The aim was to find the strain along [110] under uniaxial stress at which the minimum direct gap of AlAs (zinc blende) came to 1.70 eV, within 0.01 eV. The runs used AM05 in Quantum ESPRESSO 7.5. Only a fixed set of settings was available for the simulations: -3.6, -2.4, -1.2 and 0 %.

A first calculation at 0 % yielded 1.85 eV. An extreme setting opened the search and produced a value above the target. The next step therefore went the only way left, to −1.2 %, where the result was 1.82 eV. Since the last step had not gone far enough, a run at −2.4 % followed. It gave 1.77 eV. Fitting a straight line to the last two runs gave an estimate of about −4.1 %. The closest available setting was −3.6 %, and it yielded 1.70 eV. That settled it. The result lay within the tolerance, and four runs had been enough.